Which of 13 crystals that contain nickel has a Debye temperature of 512 K, to within 9 K? Calculations with MACE-MPA-0 in MACE, one candidate at a time, answer this.

Earlier calculations give the following mean nearest-neighbour distances for the candidates.

```
candidate             mean nearest-neighbour distance (Å)
Cd2Co3Ni3C2 (P4mm)                                 2.0724
MnAl2Ni3 (I4/mmm)                                  2.5013
MnFeCo2Ni4 (P-4m2)                                 2.4998
FeCo7Ni8 (Fmmm)                                    2.4704
MnFe2Ni5Pd4 (Pmm2)                                 2.5692
V5Ni4Pt4Ge3 (Pm)                                   2.5017
Ti2AlNiCu12 (Fmm2)                                 2.5499
Fe3Co4Ni2Si3 (P-3m1)                               2.4165
In3CoNi2 (Cmmm)                                    2.6338
CoNi6IrSi8 (Pm)                                    2.2945
Zr2TiNiSi4 (Pm)                                    2.4895
Co3Ni3Pt2 (C2/m)                                   2.5766
FeNiPdIr (Pmmm)                                    2.6293
```

Among crystals that contain nickel, a larger mean nearest-neighbour distance has mostly gone with a lower Debye temperature in earlier results. We use this to choose the next candidate. We start with FeCo7Ni8, which gives 531 K. The result is too high. Choosing a larger mean nearest-neighbour distance, we take V5Ni4Pt4Ge3, whose mean nearest-neighbour distance is 2.5017 Å, and get 279 K. Too low, then, so we look for a smaller mean nearest-neighbour distance and pick Zr2TiNiSi4 (2.4895 Å). The result is 358 K. The search has ended without a match. Going by the results so far and the rule that guided the search, the crystal we are after should have a mean nearest-neighbour distance between 2.4704 Å and 2.4895 Å, but none of the untried candidates falls in that range. The nearest result was for FeCo7Ni8, at 531 K.